Question: which of these 10 sheets that contain iodine reaches a band gap of 2.456 eV, within 0.100 eV? We answer it with r2SCAN in GPAW 26.7.0, one candidate per run. For each candidate, the mean nearest-neighbour distance is known from earlier work. Here are the values.

| candidate | mean nearest-neighbour distance (Å) |
|---|---|
| InI3 | 2.94 |
| PbI2 | 3.26 |
| FeCoPI | 2.24 |
| AsI3 | 2.88 |
| Tl2Pt4Bi3I3 | 2.76 |
| ZrI2 | 2.95 |
| Na2IBr | 2.93 |
| Zn2PI | 2.40 |
| Cr2I3Br3 | 2.61 |
| Ag2IBr | 2.79 |

Which candidate comes next? For sheets that contain iodine, earlier results help. A larger mean nearest-neighbour distance there mostly means a larger band gap. The search begins with FeCoPI, which gives 0.000 eV. The result is too low, so we go to a larger mean nearest-neighbour distance. The next candidate is Ag2IBr (mean nearest-neighbour distance 2.79 Å). We get 2.115 eV. A straight line through the last two results puts the target at a mean nearest-neighbour distance of about 2.88 Å. Of the crystals left, AsI3 comes nearest, with 2.88 Å. It gives 2.469 eV. This matches the target of 2.456 eV. The search ends here.